# Finding a crystal with a target density among crystals of space group R-3m

Among 11 crystals of space group R-3m, the goal is a density of 3.277 g/cm³, within 0.300 g/cm³. Candidates are calculated individually with PET-OMat-S using UPET.

Each candidate's mean atomic mass is known beforehand and shown below.

| candidate | mean atomic mass (u) |
|---|---|
| Zr2SiC | 55.6 |
| La2Zn17 | 73.1 |
| Nb2Co3Ag | 78.4 |
| In3BN4 | 51.4 |
| Li6ScPb | 36.7 |
| FePd | 81.1 |
| PtSn3Se8 | 98.6 |
| GaAuO2 | 74.7 |
| Pb5Te2Se3 | 152.8 |
| CaMnI2F2 | 64.5 |
| SrCu4As2 | 70.2 |

Earlier results for crystals of space group R-3m suggest that a higher mean atomic mass usually goes with a higher density, and we use that to guide the choice.

1. First up is PtSn3Se8, and its density is 6.021 g/cm³.
2. This is too high. Going to a lower mean atomic mass leads to CaMnI2F2, at 64.5 u, which gives 3.106 g/cm³.

This crystal matches the target within tolerance, which ends the search.